The question here is at which biaxial strain in the (0001) plane the density of ZnSe (wurtzite) reaches 5.28 g/cm³, within 0.01 g/cm³. Calculations with PBEsol in VASP 6.6.1 answer it. Keep in mind that we can only run the calculations at -1, 0, +1 and +2 %, so the answer has to be one of those settings.

At 0 %, the starting point, the result is 5.34 g/cm³. The current result is too high, and stretching a crystal usually lowers its density. Putting those two together, the next setting to try was +1 %. It gave 5.27 g/cm³. That is within the tolerance, so the search stops here. Exactly 5.28 g/cm³ would lie at about +0.86 %, judging by interpolation between the runs.